Goal: a density of states near the Fermi level of 0.40 states/eV per atom (tolerance 0.01 states/eV per atom) for Cu3Ag3Sn2 (Pmm2), by adjusting the share of Cu replaced by Pd. Method: PBEsol in the unnamed plane-wave code. Only the settings 0, 33.3, 50, 83.3 and 100 % are open to me for calculations.

I began with a run at 83.3 %, which gave 0.37 states/eV per atom. With the value too low and only one run done, I chose 33.3 % as a probe. It gave 0.32 states/eV per atom. Wrong direction. The run at 100 %, on the other side, gave 0.40 states/eV per atom. The result lies within the tolerance of the target, so no further runs are needed.